Here the candidates are 14 crystals that contain oxygen, and the target is a band gap of 0.75 eV within 0.10 eV. We compute it with PBEsol in GPAW 26.7.0 for one crystal at a time. Before starting, it helps to collect what earlier calculations tell us about the formation energy of each candidate:

| candidate | structure | formation energy (eV/atom) |
|---|---|---|
| Mg2ZnO3 | I4/mmm | -2.304 |
| YAl3O6 | R3 | -3.146 |
| LaNiAsO | P4/nmm | -1.908 |
| SiGeSn2O8 | P2/m | -1.917 |
| TiSnO4 | R-3m | -2.175 |
| HfSiSn2O8 | Cmm2 | -2.355 |
| TaAlO4 | P2/c | -2.962 |
| Ca3PbO4 | C2/m | -2.495 |
| Ba2NbSnO6 | Fm-3m | -2.563 |
| BaTa2O6 | Pbam | -3.042 |
| Lu2Ti2O7 | Fd-3m | -3.349 |
| ZrSiO4 | P-42_1m | -2.952 |
| NbMn2RuO6 | R3 | -1.626 |
| SiGeAs2O | P2_1 | -0.521 |

In earlier work on crystals that contain oxygen, crystals with a higher formation energy mostly had a smaller band gap. We rely on this trend, within crystals that contain oxygen, to pick the next candidate.

For HfSiSn2O8, the first crystal we calculate, the band gap is 2.01 eV. The value exceeds the target. Next is NbMn2RuO6, with a higher formation energy, namely -1.626 eV/atom. The calculation gives 0.00 eV. A linear estimate from the last two points suggests a formation energy near -1.898 eV/atom. The closest remaining candidate is LaNiAsO, at -1.908 eV/atom, which gives 0.00 eV. As the value falls short of the target, the next candidate is chosen with a lower formation energy. This is TiSnO4 (-2.175 eV/atom), which yields 1.56 eV. From the last two results, a linear estimate gives a formation energy of about -2.036 eV/atom. Among the crystals not yet calculated, SiGeSn2O8 is closest with -1.917 eV/atom. Its result is 1.48 eV. At this point the search has to stop. We were aiming for 0.75 eV, and the rule we followed, together with what the calculations gave, narrows the formation energy to between -1.917 eV/atom and -1.908 eV/atom. No untried candidate sits in that interval. Of all five runs, the one for SiGeSn2O8 came nearest, at 1.48 eV.